Screening crystals that contain carbon for a specified maximum zone-centre phonon frequency without LO shift

Among 15 crystals that contain carbon, we seek a maximum zone-centre phonon frequency without LO shift of 1720.31 cm⁻¹, within 60.00 cm⁻¹. Each trial is one CHGNet 0.3.0 calculation in the chgnet package. Start from volume per atom, known for each candidate from earlier calculations.

<table>
<tr><th>candidate</th><th>structure</th><th>volume per atom (Å³)</th></tr>
<tr><td>SrCoCO2</td><td>P4/mmm</td><td>11.4</td></tr>
<tr><td>ZrNbCN</td><td>P4/mmm</td><td>11.9</td></tr>
<tr><td>K4HfCO6</td><td>Imm2</td><td>18.3</td></tr>
<tr><td>Cs2PtC2</td><td>P-3m1</td><td>31.1</td></tr>
<tr><td>SiC</td><td>NiAs type</td><td>8.4</td></tr>
<tr><td>TaC</td><td>P6_3/mmc</td><td>13.3</td></tr>
<tr><td>K2PtC2</td><td>P-3m1</td><td>24.2</td></tr>
<tr><td>TiSiC2</td><td>P6_3mc</td><td>11.6</td></tr>
<tr><td>TaC</td><td>rock salt</td><td>11.3</td></tr>
<tr><td>NbC</td><td>rock salt</td><td>11.4</td></tr>
<tr><td>Si7C</td><td>R3</td><td>16.1</td></tr>
<tr><td>Si3C</td><td>R3m</td><td>14.1</td></tr>
<tr><td>InC</td><td>P6_3/mmc</td><td>16.4</td></tr>
<tr><td>K4ZrCO6</td><td>Imm2</td><td>18.6</td></tr>
<tr><td>HfC</td><td>rock salt</td><td>12.6</td></tr>
</table>

Use the trend found earlier for crystals that contain carbon: a larger volume per atom mostly means a higher maximum zone-centre phonon frequency without LO shift.

Calculating Si3C first yields a maximum zone-centre phonon frequency without LO shift of 679.41 cm⁻¹.

The result is below the target, so we move to a larger volume per atom and take K2PtC2, at 24.2 Å³. Result: 1726.26 cm⁻¹.

This is the one looked for. It agrees with 1720.31 cm⁻¹ within the tolerance.